### A search by volume per atom among crystals of space group Cmcm

This search goes through 14 crystals of space group Cmcm to find a volume per atom of 14.6 Å³, within 1.0 Å³. We calculate the volume per atom with PBE in the unnamed code for one crystal at a time.

The table below lists the mean atomic mass of each candidate, which is already known:

| candidate | mean atomic mass (u) |
|---|---|
| AlCrB | 29.9 |
| AgCl | 71.7 |
| MgBeS3 | 25.9 |
| KI | 83.0 |
| GaH | 35.4 |
| Mg2C | 20.2 |
| Ga | 69.7 |
| SiCl | 31.8 |
| KHfO2 | 62.4 |
| ZrC2 | 38.4 |
| Y | 88.9 |
| Ru | 101.1 |
| Zr3H | 68.7 |
| BiTe3 | 147.9 |

Earlier results for crystals of space group Cmcm guide the search. In these crystals, the volume per atom is mostly larger when the mean atomic mass is higher.

A first calculation for SiCl yields 29.0 Å³.

The result lies above the target. We therefore turn to Mg2C, whose mean atomic mass of 20.2 u is lower, and obtain 14.9 Å³.

With this result, the search has found the crystal it needs.